The biaxial strain in the (001) plane at which CsI (rock salt) reaches a given strain normal to the plane

This part of the data set asks at which biaxial strain in the (001) plane the strain normal to the plane of CsI (rock salt) reaches -0.579 %, within 0.060 %. The answer comes from calculations with r2SCAN in VASP. The data set contains runs for -3, -1.5, +1.5 and +3 %, and for no other settings.

The first setting tried is -1.5 %, and the result is 0.295 %.

We know that a crystal that is stretched in a plane usually gets thinner across it. With the value so far too high, the next run is placed at +1.5 %. It gives -0.288 %.

A straight line through the last two runs reaches the target at about +3.0 %. The nearest available setting is +3 %, which gives -0.568 %.

The result is within the tolerance, so the search stops here.